Using UPET and PET-OMAD-S, we look for the strain along [001] under uniaxial stress at which the calculated mean nearest-neighbour distance of Pt2Ge3 (Pnma) equals 2.5024 Å, allowing a deviation of 0.0006 Å. You are limited to the settings 0, +0.8, +1.6 and +2.4 %, and no runs can be made at values in between.

We begin with a run at 0 %, which gives 2.4940 Å. Since the value is too low and stretching a crystal usually moves its atoms apart, there is no need to test settings on the other side. The next run, at +1.6 %, produces 2.5025 Å. Since the value now falls within the tolerance, no further runs are needed, and the search finishes after two runs. For an exact value of 2.5024 Å, interpolation between the runs gives a setting of about +1.581 %.